Picking one of the antimony-doped crystals that contain sulfur by its change in volume per atom

I looked for a crystal among 10 antimony-doped crystals that contain sulfur whose change in volume per atom is 4.105 % to within 0.100 %, computing one at a time with rVV10 in the unnamed plane-wave code. The distance to the site's neighbours of every candidate is already known from previous calculations:

```
candidate     crystal structure                      defect  mean distance to neighbours (Å)
PtSnS4                    P-3m1  Sb-doped, cell of 24 atoms                           2.6446
MoS2                   P6_3/mmc  Sb-doped, cell of 24 atoms                           2.5729
Bi3Te2S                   P-3m1  Sb-doped, cell of 36 atoms                           3.1614
ZrHfTiS6                   P3m1  Sb-doped, cell of 36 atoms                           2.8798
CrMo3Se4S4                 P3m1  Sb-doped, cell of 36 atoms                           2.6526
NbWS4                     P-6m2  Sb-doped, cell of 24 atoms                           2.6407
NbS2                  CdI2 type  Sb-doped, cell of 27 atoms                           2.5820
HfWTe2S2                   P3m1  Sb-doped, cell of 24 atoms                           2.8361
ZrWTe2S2                  P-6m2  Sb-doped, cell of 24 atoms                           2.8148
W2Mo2Te5Se2S                 Cm  Sb-doped, cell of 24 atoms                           2.8125
```

Earlier results for antimony-doped crystals that contain sulfur show that a larger distance to the site's neighbours mostly goes with a smaller change in volume per atom, which guides the choice here.

First up: Sb-doped NbS2, giving 2.871 %. As the value fell short of the target, Sb-doped MoS2, whose distance to the site's neighbours is smaller at 2.5729 Å, was calculated next and gave 4.127 %. It matches 4.105 %, which ends the search after two runs.